# Mean nearest-neighbour distance screening of crystals of the CsCl type that contain platinum

We calculate the mean nearest-neighbour distance of 12 crystals of the CsCl type that contain platinum one by one with r2SCAN in VASP until one lands within 0.006 Å of 2.658 Å. The following table gives the mean atomic mass of every candidate.

```
candidate  mean atomic mass (u)
AgPt                     151.48
PtSi                     111.58
CuPt                     129.31
HfPt                     186.79
PtIr                     193.65
TiPt                     121.47
MnPt                     125.01
TaPt                     188.01
VPt                      123.01
AlPt                     111.03
AuPt                     196.03
PtRu                     148.07
```

Earlier results show a trend within crystals of the CsCl type that contain platinum. A higher mean atomic mass mostly comes with a larger mean nearest-neighbour distance, which points to the next candidate.

1. The search begins with PtIr. Its mean nearest-neighbour distance comes out at 2.698 Å.
2. Above target. Next comes HfPt, with a lower mean atomic mass (186.79 u), and the result is 2.867 Å.
3. HfPt breaks the rule of thumb and moves the value away from the target. Other factors besides mean atomic mass clearly matter, so the search proceeds. To bring the value down, we pick a crystal with a lower mean atomic mass, AlPt at 111.03 u. It gives 2.655 Å.

This crystal meets the target of 2.658 Å, so the search ends after three runs.